For AlGaIn2As4 (P-42m), the share of As replaced by P is sought at which the lattice parameter c amounts to 5.801 Å, with a tolerance of 0.010 Å. Calculations with LDA in CP2K serve to find it. The settings open to calculation are restricted to 0, 25, 50, 75 and 100 %.

The starting point is 100 %, for which 5.644 Å is found. The first run was made at the outermost setting available, and the value it gave lies below the target. Only settings on one side therefore remain, and the next run is made at 50 %, which gives 5.750 Å. A straight line drawn through the last two points meets the target at about 26 %. The next run is carried out at the nearest available setting, 25 %, with the result 5.797 Å. With this result the target of 5.801 Å is reached within the tolerance, and the search is ended.